For K2Se (antifluorite), we look for the biaxial strain in the (001) plane at which the minimum direct gap comes to 3.879 eV within 0.010 eV. All runs use G0W0@PBE and are done in ABINIT. All calculations start from structures relaxed earlier with PBEsol. Runs can be done at -1.5, 0, +1.5 and +3 %, but not at any setting in between or beyond.

We start at 0 % and get 3.957 eV. Since the result is too high and the direction is not yet known, we make a second run at +3 %. The result is 3.782 eV. Drawing a straight line through the last two points puts the target near +1.3 %, so we run at +1.5 %, the closest setting available, and get 3.873 eV. That is close enough to the target of 3.879 eV, so the search ends after three runs.